**Crystals of space group R-3m with a chosen refractive index**

Among 16 crystals of space group R-3m, one is wanted with a refractive index of 2.25, give or take 0.04. The refractive index comes from PBEsol calculations in VASP, run for one candidate at a time.

The table below lists the minimum direct gap of each candidate, taken from earlier calculations.

```
candidate  minimum direct gap (eV)
NaYbSe2                       2.82
SiGe5N8                       2.13
Mg2ZnCdS4                     1.45
HfSi5N8                       1.77
Ba2SO                         1.98
ZrSi5N8                       1.49
ScAgO2                        2.69
Sr2AsBr                       1.31
KLuS2                         2.97
KYF4                          7.22
Sc2AlInN4                     2.02
ScAl2GaN4                     2.14
RbICl2                        2.44
Ca2NCl                        2.24
Al4C3                         1.92
CsYSe2                        2.37
```

In earlier results for crystals of space group R-3m, the ones with a larger minimum direct gap mostly had a lower refractive index. This serves as a guide for the search.

Starting with Al4C3, the calculation gives 2.85. That is too high, so the next candidate has a larger minimum direct gap: KLuS2, with 2.97 eV. It gives 2.27. This crystal is within the tolerance, and the search is complete.